### Exercise: searching films that contain sulfur for a wanted ionisation energy

Which crystal has an ionisation energy of 5.631 eV, within 0.040 eV? There are 9 films that contain sulfur to choose from. We calculate the ionisation energy for one at a time, with PBEsol in VASP. From earlier calculations, each candidate has a known mean nearest-neighbour distance. The table gives them.

```
candidate       crystal structure    film  mean nearest-neighbour distance (Å)
CdHgTeS(11-20)               P3m1   6.6 Å                               2.5523
Pb2TeS(11-20)                R-3m   4.4 Å                               2.7781
CdBiS2Cl(001)                Pnma  12.5 Å                               2.5591
Cd2SeS(11-20)                 R3m   6.3 Å                               2.5072
Hg2SeS(010)                    Cm   6.4 Å                               2.5231
MgZn3S4(100)               Pmn2_1   9.6 Å                               2.2959
Ba2ZrS4(100)               I4/mmm   9.9 Å                               2.6492
Cd3TeSeS(100)                Imm2   6.5 Å                               2.5800
HgS(110)              zinc blende   4.2 Å                               2.4604
```

Earlier results for films that contain sulfur show that those with a larger mean nearest-neighbour distance mostly have a lower ionisation energy. We use this to choose the next candidate.

1. For CdHgTeS(11-20), the first candidate, we get 5.576 eV.
2. The value falls short of the target. Next is Hg2SeS(010), with a smaller mean nearest-neighbour distance, namely 2.5231 Å. The calculation gives 5.656 eV.

With 5.656 eV, Hg2SeS(010) meets the target. The search is over after two runs.